We want to find the biaxial strain in the (11-20) plane at which NaNbS2 (P6_3/mmc) has a minimum direct gap of 1.29 eV, give or take 0.01 eV. To find it, we run PBEsol calculations in Quantum ESPRESSO 7.5. The available settings are limited to -3, -1.5, 0, +1.5 and +3 %.

Starting at +3 %, the result is 1.20 eV. The value from the first run, made at one end of the range of settings, is too low. The remaining candidates all lie on one side of it. Taking 0 % next, we get 1.39 eV.

A linear estimate from the last two runs points to about +1.6 %. The nearest setting we can use is +1.5 %, and it gives 1.30 eV. The result is close enough to the target, so we are done after three runs.